Calculations with LDA in VASP were used to determine the biaxial strain in the (001) plane at which ZrTiO4 (Pmn2_1) attains a band gap of 3.63 eV, within 0.02 eV. The crystal structures used here had previously been relaxed with PBEsol. Only the settings -2, -1, 0, +1 and +2 % are accessible in the present set of runs.

Starting from -1 %, we obtain 3.30 eV. A second run at +1 %, made because the first value was too low and the direction not yet known, yields 3.20 eV. On the other side, at -2 %, the next calculation gives 3.63 eV, the previous step having gone the wrong way. This lies within the tolerance, and the search for 3.63 eV ended after three runs.